Goal: among 8 crystals of space group R3m that contain arsenic, find one with a minimum direct gap of 0.89 eV, within 0.02 eV. Minimum direct gap is calculated one candidate at a time with r2SCAN in GPAW. All structures were relaxed with PBE before these calculations.

Candidates with their known mean atomic mass:

| candidate | mean atomic mass (u) |
|---|---|
| K4ZnAsP | 46.8 |
| GaBSbAs | 69.3 |
| AlInAsP | 61.9 |
| AlInAs2 | 72.9 |
| Ga2AsP | 61.3 |
| GaBAs2 | 57.6 |
| K4ZnBiAs | 72.2 |
| Li2Zn2AsP | 41.8 |

Among crystals of space group R3m that contain arsenic, earlier results link a higher mean atomic mass to a smaller minimum direct gap in most cases. The search uses this to pick the next candidate.

1. First candidate: GaBSbAs. Minimum direct gap: 1.03 eV.
2. Result too high. Next candidate AlInAs2, mean atomic mass 72.9 u, higher than before. Result 0.84 eV.
3. Line through the last two results: mean atomic mass ≈ 72.0 u. Nearest candidate left is K4ZnBiAs at 72.2 u. It gives 0.88 eV.

This crystal meets the target within tolerance. The search stops here.